# Which of the films that contain silicon meets the work function requirement

Among 12 films that contain silicon, we look for one whose work function equals 4.88 eV within 0.05 eV. Quantum ESPRESSO calculates the work function at the PBEsol level for one candidate at a time.

We already know the mean nearest-neighbour distance of each candidate from earlier calculations, listed here.

```
candidate	crystal structure	film	mean nearest-neighbour distance (Å)
LaIr2Si2(100)	P4/nmm	4.2 Å	2.473
BaPtSi(001)	P2_13	6.6 Å	2.560
NiPdSi2(100)	Pmn2_1	10.2 Å	2.298
TiSi(010)	–	8 Å, Ti at the surface	2.617
TiTaSi4(010)	Amm2	7.1 Å	2.467
TiVSi4(110)	F222	6.1 Å	2.436
NbIrSi(010)	Pnma	7.6 Å	2.454
FeSi2(110)	fluorite	7.6 Å	2.308
TaNiSi(110)	half-Heusler	7.9 Å	2.371
Co2NiSi6(100)	Immm	7.5 Å	2.296
TiSi2(001)	Cmcm	3.6 Å	2.440
TiVSi2(100)	Immm	5.1 Å	2.519
```

The choice draws on earlier results for films that contain silicon: where the mean nearest-neighbour distance is larger, the work function is mostly smaller.

First, BaPtSi(001) yields 3.19 eV. The value undershoots, so we select Co2NiSi6(100), whose mean nearest-neighbour distance of 2.296 Å is smaller. This gives 5.08 eV. A linear estimate places the target at about 2.324 Å in mean nearest-neighbour distance, so we run FeSi2(110), whose mean nearest-neighbour distance of 2.308 Å is nearest. The result is 4.87 eV. That result matches the target within the tolerance, and this crystal is the one the search looks for.